### Search among selenium-doped crystals for a chosen substitution energy

This section describes a search among 14 selenium-doped crystals for a substitution energy of 2.202 eV, within a tolerance of 0.300 eV. Each candidate was calculated in turn with HSE06 as implemented in the unnamed plane-wave code. For each candidate, the change in volume per atom is already known from earlier calculations, as listed below.

```
candidate   crystal structure                      defect  change in volume (%)
Sc2O3                    C2/m  Se-doped, cell of 45 atoms                  3.35
MgAl2O4                  Cmcm  Se-doped, cell of 70 atoms                  3.36
MgWO4                    P2/c  Se-doped, cell of 24 atoms                 12.87
BeSiN2                 Pna2_1  Se-doped, cell of 64 atoms                  2.78
CdSiP2                  I-42d  Se-doped, cell of 40 atoms                  0.24
Ga4SnSb2Te              I-42m  Se-doped, cell of 32 atoms                 -1.26
In8As5N3                I-4m2  Se-doped, cell of 32 atoms                  0.47
Ba2LaTaO6                 R-3  Se-doped, cell of 30 atoms                  4.68
MgMoO4                   C2/m  Se-doped, cell of 48 atoms                  5.52
Y2C3N6                   C2/m  Se-doped, cell of 33 atoms                  5.30
Cu2GeS3                  Imm2  Se-doped, cell of 30 atoms                  1.09
MgCd5S6                  P3m1  Se-doped, cell of 36 atoms                  0.72
InCuO2                   R-3m  Se-doped, cell of 28 atoms                  5.01
ZnO                 rock salt  Se-doped, cell of 54 atoms                  3.42
```

In earlier results for selenium-doped crystals, the change in volume per atom and the substitution energy mostly rise together, so that a larger change in volume per atom goes with a higher substitution energy. We use this to pick candidates.

We started with Se-doped BeSiN2, which gives 7.235 eV.

Since the result is too high, we moved to a smaller change in volume per atom and calculated Se-doped CdSiP2 (0.24 %), obtaining 2.364 eV.

With this result, the crystal is identified after two runs.